Screening films with (100) faces for a target electron affinity

One of 11 films with (100) faces is wanted whose electron affinity is 2.4 eV within 0.1 eV. The electron affinity comes from PW91 runs in SIESTA 5.4.2, one crystal per run. Geometries come from an earlier relaxation with PBEsol. The band gap of each candidate is known from earlier calculations:

```
candidate       crystal structure             film  band gap (eV)
HfSnO4(100)                  Cmmm           13.6 Å            1.5
Sc3Ga2N5(100)                C2/m            9.0 Å            0.9
Li3PS4(100)                 I-42m            8.3 Å            2.1
AlIn2N3(100)               Cmc2_1           10.2 Å            1.0
ZrO2(100)                P4_2/nmc            7.2 Å            3.4
Sr2ZrHfO6(100)               I4/m            8.6 Å            3.8
CsRbSe(100)                P4/nmm            8.6 Å            1.7
GaIn4Sb5(100)                Imm2            6.8 Å            0.2
Mg4CdS5(100)                I-4m2            4.0 Å            3.2
MgGeN2(100)                Pna2_1            5.5 Å            1.6
Si3GeSn2(100)               I-4m2  4.1 Å, H-capped            1.5
```

The band gap serves as a guide here, since earlier results for films with (100) faces show that a larger band gap mostly comes with a smaller electron affinity.

First run: Sr2ZrHfO6(100), giving 1.7 eV.

Below the target. Next is Mg4CdS5(100), whose band gap is smaller at 3.2 eV, with a result of 2.9 eV.

A straight line through the last two results gives a target band gap of about 3.5 eV. ZrO2(100), at 3.4 eV, is the closest one left and yields 2.4 eV.

This is the crystal that was looked for. Total: three runs.